Among 9 films that contain selenium, which one has an ionisation energy of 5.9 eV, within 0.1 eV? I find out with LDA calculations in SIESTA, one crystal at a time.

From earlier calculations I already know the band gap of every candidate:

| candidate | crystal structure | film | band gap (eV) |
|---|---|---|---|
| ZnHgTeSe(11-20) | P3m1 | 4.3 Å | 2.5 |
| Cd2TeSe(110) | – | 9 Å, Se at the surface | 1.3 |
| SnPb2TeSe2(110) | I4/mmm | 9.2 Å | 0.3 |
| SnPbTeSe(100) | P4/nmm | 4.4 Å | 1.1 |
| ZnSe(10-10) | – | 10 Å, Se at the surface | 1.8 |
| ZnHg2Te2Se(100) | Imm2 | 6.6 Å | 1.0 |
| CdSe(110) | zinc blende | 4.3 Å | 2.0 |
| GeSnSe2(110) | Cmc2_1 | 4.2 Å | 1.5 |
| Sc2SeC(11-20) | R3m | 5.6 Å | 0.9 |

To pick candidates, I rely on what earlier results show for films that contain selenium: those with a larger band gap mostly have a higher ionisation energy.

Starting with Cd2TeSe(110), I find 5.7 eV. I need a higher value, so I go to a crystal with a larger band gap. For ZnSe(10-10), with 1.8 eV, I get 6.1 eV. A straight line through the last two results puts the target at a band gap of about 1.6 eV. Of the candidates left, GeSnSe2(110) comes nearest (1.5 eV), and it gives 5.8 eV. This is the crystal I was looking for, so the search ends after three runs.